# Search for a target electron affinity among films with (010) faces

Which of 15 films with (010) faces has an electron affinity of 3.11 eV, within 0.07 eV? To answer this, the electron affinity is calculated for one candidate at a time with revPBE in SIESTA 5.4.2. Structural relaxation preceded the calculations and was carried out with PBEsol. Each candidate's band gap, from earlier calculations, appears in the table below.

| candidate | crystal structure | film | band gap (eV) |
|---|---|---|---|
| Ge2Sb2Te5(010) | Cm | 6.0 Å | 0.5 |
| YSc2AlN4(010) | Cm | 7.9 Å | 0.5 |
| AlGaInAs3(010) | Cm | 6.2 Å | 0.4 |
| Ga3SbAs2(010) | Imm2 | 18.5 Å | 0.7 |
| La2MgTiO6(010) | P2_1/c | 8.4 Å | 3.0 |
| Si3Ge(010) | Cc | 10.0 Å, H-capped | 0.2 |
| CsPbI3(010) | Pnma | 9.5 Å | 2.8 |
| Y3AlO6(010) | Cm | 5.2 Å | 3.0 |
| Na2MnCl4(010) | Pbam | 11.7 Å | 2.2 |
| Ag2Te(010) | P2_1/c | 6.6 Å | 0.6 |
| Si4GeC3(010) | Cm | 8.0 Å | 0.6 |
| Al2GaIn3As3P3(010) | Cm | 12.3 Å | 1.2 |
| Na2LiN3O6(010) | Imm2 | 15.4 Å | 2.2 |
| ScAlN2(010) | C2/m | 7.6 Å | 0.7 |
| HfTiO4(010) | P2_12_12 | 10.2 Å | 2.9 |

Previous results show a trend within films with (010) faces: a larger band gap mostly goes with a smaller electron affinity. The search uses this to choose.

As a starting point, Al2GaIn3As3P3(010) is calculated, giving an electron affinity of 3.84 eV.

The value is above the target. Moving to a larger band gap, the search turns to Na2MnCl4(010) (2.2 eV), which gives 3.07 eV.

The result matches the target of 3.11 eV within the tolerance, so this is the crystal that was looked for.